### Finding the biaxial strain in the (11-20) plane that gives Al2SbP (R3m) a chosen density

At what biaxial strain in the (11-20) plane does the density of Al2SbP (R3m) reach 3.52 g/cm³, to within 0.01 g/cm³? We answer this with calculations using PBEsol in VASP 6.6.1. The set of available settings is limited to -2.4, -1.6, -0.8 and 0 %.

A first run at 0 % yields 3.48 g/cm³. The current value is too low, and stretching a crystal usually lowers its density. This points towards -1.6 %, where the result is 3.56 g/cm³. A straight line through the last two runs reaches the target at about -0.80 %. The nearest available setting is -0.8 %, which gives 3.52 g/cm³. This meets the target: at -0.8 %, the result is 3.52 g/cm³. The search took three runs.